This section identifies which of 10 crystals of two elements has a volume per atom of 9.85 Å³, within 0.50 Å³. The volume per atom is calculated for one candidate at a time with PBE in the unnamed code.

The candidates and their previously known mean atomic mass are as follows.

| candidate | structure | mean atomic mass (u) |
|---|---|---|
| CdOs3 | Cu3Au type | 170.77 |
| PbSe | NiAs type | 143.09 |
| CoSi3 | Cu3Au type | 35.80 |
| Cu3Sn2 | P6/mmm | 85.61 |
| BaMo | P2_13 | 116.64 |
| SiB | rock salt | 19.45 |
| TeS2 | I4/mcm | 63.91 |
| Be2Se | Pnnm | 32.33 |
| Mo4C3 | P-62m | 59.98 |
| IrAs | Pmma | 133.57 |

The choice of candidates rests on a trend seen in earlier results for crystals of two elements, where a higher mean atomic mass mostly comes with a larger volume per atom.

The initial calculation, for Mo4C3, yields 11.99 Å³.

The value lies above the target. The search therefore moves to Be2Se, with a lower mean atomic mass of 32.33 u, and obtains 15.84 Å³.

The result for Be2Se moved away from the target, contrary to the rule of thumb, so the mean atomic mass does not determine the outcome alone. The search continues. As the result exceeds the target, the next candidate has a lower mean atomic mass. This is SiB, at 19.45 u, which gives 10.09 Å³.

This crystal thus meets the target of 9.85 Å³ within the tolerance and ends the search after three runs.